**Setting the lattice parameter b of W2SeS3 (single layer) through control of share of W replaced by Mo**

Calculations with PET-OMAD-S in UPET serve to establish the share of W replaced by Mo at which W2SeS3 (single layer) attains a lattice parameter b of 5.4977 Å, within 0.0004 Å. The available runs are restricted to the settings 0, 25, 50, 75 and 100 %.

The search starts at 50 %, where the result is 5.4966 Å. As the value is too low and its dependence on the setting is not yet known, the next run is placed at 25 %. It gives 5.4977 Å. The result agrees with the target of 5.4977 Å within the tolerance, so no further run is needed.